### The biaxial strain in the (0001) plane at which Al2SbAs (R3m) reaches the target in-plane stress

At which biaxial strain in the (0001) plane does the in-plane stress of Al2SbAs (R3m) reach −1.0 GPa, within 0.2 GPa? Calculations with PBE+D3(BJ) in CP2K are used to find out. Only the settings -1.5, -0.75, +0.75 and +1.5 % can be computed.

Run one is made at +0.75 % and gives 1.0 GPa.

The value so far is too high. Since more stretching needs more tensile stress, the next setting is −0.75 %. It gives −1.0 GPa.

With the target at −1.0 GPa, the result falls within the tolerance. The search therefore stops.